At which strain along [11-20] under uniaxial stress does the density of MoSeS (R3m) reach 6.24 g/cm³, within 0.01 g/cm³? This is answered here by calculations with PBE+D3(BJ) in GPAW 26.7.0. For this question, results exist at -2, -1, 0, +1 and +2 % only.

The search starts at 0 %, and the value there is 6.27 g/cm³. The value so far is too high. Since stretching a crystal usually lowers its density, the next setting to try is +2 %, which gives 6.21 g/cm³. Drawing a straight line through the last two points gives about +1.0 % for the target. The nearest setting we can use is +1 %. It gives 6.24 g/cm³. Since this lies within the tolerance, the search is finished.